Selecting from films that contain nitrogen by ionisation energy

There are 10 candidates, all of them films that contain nitrogen. We want one with an ionisation energy of 7.112 eV, accurate to 0.060 eV. The calculations use PBEsol+D3, run in SIESTA. All crystal structures had been optimized with PBEsol before the calculations. The table lists the band gap of each candidate. These values come from earlier calculations.

```
candidate          crystal structure                    film  band gap (eV)
B10As2P3N5(11-20)                  –  7 Å, As at the surface          0.206
MgSiN2(100)                   Pna2_1                  13.2 Å          2.314
Si2GeN4(001)                  P2_1/m                  13.6 Å          3.096
B10Sb2P3N5(11-20)                  –  7 Å, Sb at the surface          0.351
Ca3AsN(001)                     Pnma                  13.3 Å          0.887
Si3N4(0001)                   P6_3/m                   7.3 Å          1.755
GaN(110)                 zinc blende                   7.9 Å          1.606
AlB2N3(100)                    I-4m2                   6.8 Å          1.404
GaIn3N4(11-20)                   R3m                   8.6 Å          0.498
GaAlN2(11-20)                   P3m1                   6.3 Å          2.320
```

For films that contain nitrogen, earlier results link the band gap to the ionisation energy. A larger band gap mostly comes with a higher ionisation energy. The search follows this trend.

We start with B10Sb2P3N5(11-20). The calculation gives 4.396 eV. This is too low. So we choose a crystal with a larger band gap: MgSiN2(100), with 2.314 eV. It gives 4.683 eV. We are below the target. We therefore move to a larger band gap. The candidate Si2GeN4(001) has 3.096 eV and gives 7.154 eV. That is close enough to 7.112 eV. This crystal is our answer.